The biaxial strain in the (0001) plane at which the mean nearest-neighbour distance of Nb2C (CdI2 type) reaches 2.193 Å, within 0.001 Å, is determined from calculations with r2SCAN in the unnamed plane-wave code. The settings accessible to the calculations are restricted to -1, -0.5, 0, +0.5 and +1 %.

The first calculation, at -1 %, gives 2.188 Å. It is known that stretching a crystal usually moves its atoms apart. With the value so far too low, 0 % was therefore calculated next, giving 2.197 Å.

The last two runs define a straight line that meets the target near -0.44 %. The closest setting that can be used is -0.5 %, which gives 2.193 Å. The result therefore agrees with the target of 2.193 Å within the tolerance, so no further runs were made. In total, three runs were required.

All runs described above are listed in the following table in the order in which they were performed.

| strain (%) | mean nearest-neighbour distance (Å) |
|---|---|
| -1 | 2.188 |
| 0 | 2.197 |
| -0.5 | 2.193 |